Calculations with CP2K, using PBE, are performed candidate by candidate in order to find which of 13 crystals of space group R3m that contain germanium has a minimum direct gap of 1.3 eV, within 0.1 eV.

Earlier calculations give the mean nearest-neighbour distance of each candidate, as listed in the table below.

| candidate | mean nearest-neighbour distance (Å) |
|---|---|
| TiGe2SnO6 | 1.971 |
| Si3Ge2C5 | 1.916 |
| ZrHf2GeO8 | 2.147 |
| GeSnCO | 2.111 |
| GeSnTeSe | 2.884 |
| Si7Ge | 2.370 |
| ZrTiGe2O6 | 1.960 |
| Si6GeSn | 2.423 |
| Ge2SiN4 | 1.889 |
| SiGe3 | 2.446 |
| Si3Ge2 | 2.400 |
| Si5Ge9 | 2.431 |
| GeSnSeS | 2.744 |

Among crystals of space group R3m that contain germanium, a larger mean nearest-neighbour distance has generally gone together with a smaller minimum direct gap in earlier results. The search makes use of this. We begin with Si3Ge2C5, which gives 3.1 eV. The next candidate, SiGe3, has a larger mean nearest-neighbour distance, namely 2.446 Å, since the last result was too high. Its value is 0.2 eV. On a linear estimate from the last two results, the target corresponds to a mean nearest-neighbour distance of roughly 2.245 Å. The closest remaining candidate is ZrHf2GeO8, at 2.147 Å, which yields 2.3 eV. A straight line through the last two results puts the target at a mean nearest-neighbour distance of about 2.289 Å. Of the remaining candidates, Si7Ge comes nearest (2.370 Å), and it gives 1.3 eV. This crystal therefore meets the requirement, and the search is complete.